Matching a wanted effective electron mass across crystals that contain indium

Which of 10 crystals that contain indium has an effective electron mass of 0.20 mₑ, within 0.02 mₑ? We calculate the effective electron mass for one candidate at a time, with LDA in FLEUR MaX-R8.1. PBEsol provides the relaxed structures. The calculations here start from them.

We already know the band gap of every candidate from earlier calculations. Here they are.

| candidate | structure | band gap (eV) |
|---|---|---|
| Al2InSb3 | P3m1 | 0.5 |
| ScInN2 | I-42d | 1.9 |
| Al2InN3 | I-4m2 | 1.8 |
| Y2Al4GaInN8 | C2/m | 0.7 |
| ScInN2 | Pmmn | 1.7 |
| Al3InN4 | P3m1 | 1.5 |
| Sc4InN5 | C2/m | 0.6 |
| Lu2InN3 | P-3m1 | 1.0 |
| AlInO3 | R-3c | 2.1 |
| AlInAs2 | P-4m2 | 0.5 |

For crystals that contain indium, earlier results link the two properties: when the band gap is larger, the effective electron mass is mostly larger. We choose candidates with this in mind. The first candidate is Al3InN4. Its effective electron mass comes out as 0.27 mₑ. We need a lower value, so we move to a smaller band gap. Lu2InN3 has 1.0 eV and gives 0.38 mₑ. The rule of thumb fails for Lu2InN3. Its value moves the wrong way. The band gap explains only part of the trend. The search continues. We need a lower value, so we move to a smaller band gap. Al2InSb3 has 0.5 eV and gives 0.04 mₑ. Fit a straight line to the last two results. The target sits at a band gap of about 0.7 eV. Y2Al4GaInN8, with 0.7 eV, is the best match left and yields 0.21 mₑ. This crystal fits the target of 0.20 mₑ. We end the search here.